Finding the pressure that gives Al4GeC2 (R3m) a chosen mean nearest-neighbour distance

In this search, the setting that changes is the pressure, and the goal is a mean nearest-neighbour distance of 2.059 Å for Al4GeC2 (R3m), within 0.004 Å. All runs use LDA in Quantum ESPRESSO 7.5. Only the following settings can be computed: 0, 4, 8, 12 and 16 GPa.

At 0 GPa, the starting point, the result is 2.102 Å. The value so far is too high. Since pressure usually brings the atoms closer together, the next setting to try is 4 GPa, on the side this points to. It gives 2.082 Å.

A linear estimate from the last two runs puts the target near 8.6 GPa. The nearest setting we can use is 8 GPa, and it yields 2.061 Å. The target of 2.059 Å has now been reached closely enough, and the search finishes after three runs.